The question addressed here is at which pressure the lattice parameter c of BaAl4 (I4/mmm) comes to 11.1687 Å within 0.0090 Å. Calculations with PBE+D3(BJ) in CP2K provide the answer. Calculations are available only at the settings 0, 1, 2 and 4 GPa.

The opening run is made at 4 GPa and gives 11.0882 Å. The value obtained so far is too low. Since pressure usually shortens the lattice parameters, the next run uses 2 GPa, which gives 11.1705 Å. This value lies within the tolerance of the target, so the search stops here. An interpolation between the runs gives about 2.04 GPa for a value of precisely 11.1687 Å.